## Finding a chosen Debye temperature among crystals of space group I-4m2

Which of 11 crystals of space group I-4m2 has a Debye temperature of 269.9 K, within 20.0 K? The Debye temperature is calculated for one candidate at a time. The calculations use PET-MAD-S 1.6 in UPET. The table below shows the mean nearest-neighbour distance for each candidate. These values come from earlier calculations.

```
candidate  mean nearest-neighbour distance (Å)
MgHg4Se5                                 2.651
Ge4Sn                                    2.531
Cd2HgSeS2                                2.574
AlGa2N3                                  1.920
Mg5TeS4                                  2.496
Ge4C                                     2.241
Y2ScInN4                                 2.314
AlGa2As3                                 2.455
Si2GeSnC2                                2.066
Si5Sn                                    2.408
AlGa2P3                                  2.363
```

The choice is guided by earlier results. In crystals of space group I-4m2, the mean nearest-neighbour distance and the Debye temperature mostly move in opposite directions. A larger mean nearest-neighbour distance points to a lower Debye temperature.

Start with Cd2HgSeS2. The calculation gives 171.6 K. The value falls short. So the search moves to a smaller mean nearest-neighbour distance. Next is AlGa2As3, with 2.455 Å. It yields 338.7 K. A linear estimate from the last two results gives a mean nearest-neighbour distance of about 2.504 Å. Mg5TeS4 is nearest among those left. Its mean nearest-neighbour distance is 2.496 Å, and it gives 323.9 K. That is too high. So the next crystal should have a larger mean nearest-neighbour distance. The choice is Ge4Sn, with a mean nearest-neighbour distance of 2.531 Å. It gives 272.5 K. This is the crystal we were looking for.